Here we search among 11 crystals that contain indium for a minimum direct gap of 0.4 eV. A result within 0.1 eV counts as a match. We calculate the candidates one after another with PBEsol in CP2K. Before these calculations, the crystal structures had been relaxed with r2SCAN.

The following table gives the mean atomic mass of each candidate. These values are known before the search begins.

\begin{tabular}{lrr}
\hline
candidate & structure & mean atomic mass (u) \\
\hline
ScGa2InO6 & Imm2 & 40 \\
In6WO12 & R-3 & 56 \\
Al3InAsP3 & Cm & 45 \\
MgInAsSe & R3m & 73 \\
Mg2In2O5 & P6\_3/mmc & 40 \\
Al11InO17 & P6\_3/mmc & 24 \\
GaInO3 & C2/m & 47 \\
InAlSb2 & P3m1 & 96 \\
AlGa2InP4 & R3m & 51 \\
Al3In2N5 & R3m & 38 \\
InPbAsSe & R3m & 119 \\
\hline
\end{tabular}

Among crystals that contain indium, a higher mean atomic mass mostly goes together with a smaller minimum direct gap, as earlier results show. This gives us a useful hint for choosing the next candidate.

Our first choice is ScGa2InO6, and the calculation gives 2.3 eV. Since the value exceeds the target, the next candidate should have a higher mean atomic mass. The calculation for InAlSb2, whose mean atomic mass is 96 u, gives 0.3 eV. This matches the target of 0.4 eV, so this crystal is the one we were looking for. The search took two runs.